# Tuning the volume per atom of WSnO5 (Pmc2_1) by biaxial strain in the (100) plane

For WSnO5 (Pmc2_1), the question was at which biaxial strain in the (100) plane its volume per atom would equal 17.575 Å³, to within 0.060 Å³. Runs with PBE in VASP were made to answer it. Only the settings -1.6, -0.8, 0, +0.8 and +1.6 % were available for the runs.

The first run, at 0 %, gave 18.112 Å³. Because stretching a crystal usually gives it more volume, and the value obtained so far was too high, the appropriate next setting was -0.8 %. It gave 17.822 Å³.

A linear estimate from the last two runs put the target at about -1.48 %, so the next run was made at the nearest available setting, -1.6 %. It gave 17.536 Å³. The search was therefore finished, having reached 17.575 Å³ within the tolerance.